At which strain along [010] under uniaxial stress does the transverse strain of AlGaIn8As10 (Cm) reach −0.258 %, within 0.060 %? We answer this with PBEsol calculations in VASP. The choice is limited to -2, -1, +1 and +2 %, the only settings at which runs can be made.

At −2 %, the first result is 0.602 %. The current value is too high. Since a crystal that is stretched in one direction usually shrinks across it, we choose +1 %, and the result is −0.277 %.

This meets the target of −0.258 %: +1 % gives −0.277 %, and the search ends after two runs. For exactly −0.258 %, interpolation between the runs gives about +0.94 %.